Problem: at which pressure does the volume per atom of La2AlRuO6 (P4/mmm) reach 11.285 Å³, within 0.020 Å³? Calculations with PBEsol in VASP answer this. The calculations are restricted to the settings 0, 2.5, 5 and 7.5 GPa.

The search begins at 0 GPa, where the value is 11.420 Å³.

The current result is too high. It is known that pressure lowers the volume per atom. The search therefore moves to 5 GPa, which yields 11.165 Å³.

A straight line through the last two runs reaches the target at about 2.6 GPa. The nearest available setting is 2.5 GPa, which gives 11.289 Å³.

This meets the target 11.285 Å³ within the tolerance. The search ends, having taken three runs.